# Selecting one of the crystals of space group Amm2 by its maximum atomic spin moment

A maximum atomic spin moment of 1.7 μB, within 0.1 μB, is sought among 13 crystals of space group Amm2. Candidates are calculated one after another with PBE in GPAW. The crystal structures had been relaxed with PBEsol before these calculations.

Earlier calculations give the density of states near the Fermi level of each candidate. The table below lists them.

| candidate | DOS within 0.2 eV of the Fermi level (states/eV per atom) |
|---|---|
| VMnAl2B2 | 0.43 |
| Co3Ir3W2 | 0.65 |
| Co4NiPd3 | 1.00 |
| Y2AlFe2Sb | 0.97 |
| Fe3Pt2Re3 | 0.80 |
| Mn2Fe5Ni | 1.54 |
| Fe6CoPd | 0.76 |
| Mn2Fe5Pt | 1.24 |
| Fe6CoPt | 0.63 |
| Co3Rh3W2 | 0.62 |
| Cr3Fe3Ge2 | 0.89 |
| VPb2SbO6 | 0.29 |
| TiTaAl3Co | 0.72 |

Among crystals of space group Amm2, a higher density of states near the Fermi level mostly goes with a larger maximum atomic spin moment, according to earlier results. The search made use of this.

1. The search starts with VPb2SbO6. The result is 1.4 μB.
2. The value is too low. The search moves to a higher density of states near the Fermi level. VMnAl2B2, with 0.43 states/eV per atom, gives 0.8 μB.
3. Contrary to the rule of thumb, VMnAl2B2 gives a result further from the target. The density of states near the Fermi level does not account for everything. The search continues. Since the result is too low, Fe3Pt2Re3 is chosen next for its higher density of states near the Fermi level of 0.80 states/eV per atom. Its calculated value is 1.7 μB.

The crystal meets the condition. The search took three runs.